Here the goal is a minimum direct gap of 2.03 eV for Hf2Se3S (P3m1), to within 0.01 eV, by adjusting the biaxial strain in the (0001) plane. I did the calculations with HSE06 in PySCF. The crystal structures come from a prior r2SCAN+D3(BJ) relaxation. The only settings I can do runs at are -3, -2, -1 and 0 %.

My first run was at -3 %, which gives 1.86 eV. A run at one limit of the range gave a value that is too low. The search can only move inward from there. Next comes -1 %, with a result of 1.98 eV. A linear estimate from the last two runs gives roughly -0.2 %, so the next run was at 0 %, the closest I can do, with 2.03 eV. Since this is within the tolerance, I ended the search here.